This section determines the share of Mg replaced by Cd for which MgZnS2 (P3m1) attains a band gap of 1.915 eV, to within 0.070 eV, using PBEsol calculations in VASP. The calculations are possible at the settings 0, 33.3, 66.7 and 100 % and at no others.

The initial run is made at 100 % and gives 1.316 eV. The search began at one of the two extreme settings, and the value obtained there was too low. This leaves only the settings on a single side as options, and 66.7 % was run next. It gave 1.743 eV.

The direction of the last step was right, but its size was not sufficient. At 33.3 %, further along, the calculation gives 2.117 eV. No available setting meets the target. The neighbouring settings 33.3 % and 66.7 % give results on either side of 1.915 eV, but both lie outside the tolerance. Of the two, 66.7 % comes closer, with 1.743 eV, and a linear interpolation between them places the target at about 51 %.

All runs described in this section appear in the following table, listed in the sequence in which they were made.

```
share replaced (%)  band gap (eV)
100                         1.316
66.7                        1.743
33.3                        2.117
```